Calculations with optB88-vdW in CP2K are used to locate the biaxial strain in the (001) plane at which the mean nearest-neighbour distance of CsRbHf2Cu2N4 (I-42m) equals 2.290 Å to within 0.001 Å. Runs are available only at 0, +0.5, +1 and +1.5 %.

We begin at +1.5 % and obtain 2.300 Å.
Because stretching a crystal usually moves its atoms apart, a value that is too high calls for a move toward +0.5 %. That run gives 2.293 Å.
From the last two runs, a straight line places the target at roughly +0.07 %, so the nearest available setting, 0 %, is run next and gives 2.289 Å.
The result matches the target of 2.290 Å within the tolerance, so the search stops after three runs.